Among 9 crystals that contain tin, we look for a transverse speed of sound of 2.530 km/s within 0.060 km/s, running SevenNet-l3i5 calculations in SevenNet for one candidate at a time. Each candidate comes with a known mean atomic mass, listed below.

```
candidate   structure  mean atomic mass (u)
Zn4SiSnO8       F-43m                  38.3
Ag2Au6Sn         Imm2                 168.5
In2CuSn2         C2/c                 106.1
SiGeSnO6           P1                  35.0
HfGeSn2O8          Pm                  51.4
Sn2Se3S          R-3m                  84.4
Sr2CaSn3O9     P4/mmm                  47.7
ZrTiSn2O6         R3m                  47.3
CaZrAu2Sn2        R3m                 127.1
```

For crystals that contain tin, earlier results show that the transverse speed of sound mostly falls as the mean atomic mass rises, with a higher mean atomic mass giving a lower transverse speed of sound. This steers the search.

The first candidate is Sn2Se3S, and its transverse speed of sound comes out at 1.676 km/s.

To bring the value up, we take Zn4SiSnO8, a crystal with a lower mean atomic mass of 38.3 u. The result is 2.605 km/s.

The linear estimate through the last two points is a mean atomic mass of 42.0 u. The nearest candidate still open is ZrTiSn2O6, with 47.3 u. The result is 2.384 km/s.

The search ends without a match. The results so far and the rule that guides the search place the wanted crystal at a mean atomic mass between 38.3 u and 47.3 u, but none of the untried candidates falls in that range. The closest result is that of Zn4SiSnO8, at 2.605 km/s.